Memo: which of the crystals that contain silicon meets the wanted band gap

The question is which of 9 crystals that contain silicon has a band gap of 2.544 eV, within 0.200 eV. I calculate the band gap with LDA in GPAW with local orbitals, one candidate at a time. I did not relax the structures in this step. They had been relaxed with PBEsol beforehand.

For each candidate I already have the mean atomic mass:

| candidate | structure | mean atomic mass (u) |
|---|---|---|
| Hf2SiGeO8 | Cmm2 | 49 |
| CdSiO3 | Cm | 38 |
| SnSiO4 | Cmmm | 35 |
| Si8Ge7C | F-43m | 47 |
| BeSiN2 | Pna2_1 | 16 |
| In2Si2O7 | C2/m | 36 |
| TiCoIrSi2 | Cmme | 71 |
| Si2GeO6 | C222 | 25 |
| MgAl2Si2 | P-3m1 | 27 |

Earlier results for crystals that contain silicon show that those with a higher mean atomic mass mostly have a smaller band gap. This relation guides the choice among the candidates.

I began with TiCoIrSi2. Its band gap comes out as 0.000 eV.

That is too low, so the next candidate should have a lower mean atomic mass. I chose Hf2SiGeO8, whose mean atomic mass is 49 u. It gives 2.464 eV.

This is the crystal I was looking for, so the search ends here.